The aim was to find the share of Hf replaced by Zr at which the formation energy of Hf4NbC3N2 (Imm2) came to -1.346 eV/atom, within 0.003 eV/atom. The runs used PBEsol in VASP 6.6.1. Only a fixed set of settings was available for the simulations: 0, 25, 50, 75 and 100 %.

The initial run was made at 100 % and gave -1.296 eV/atom.

The first run had used the setting at one end of the range, and its value came out too high. That left only settings on one side, so the next run used 50 %, which gave -1.330 eV/atom.

The last two runs, joined by a straight line, pointed to roughly 26 %. At 25 %, the closest setting on offer, the result was -1.344 eV/atom.

That settled it. The result lay within the tolerance, and three runs had been enough.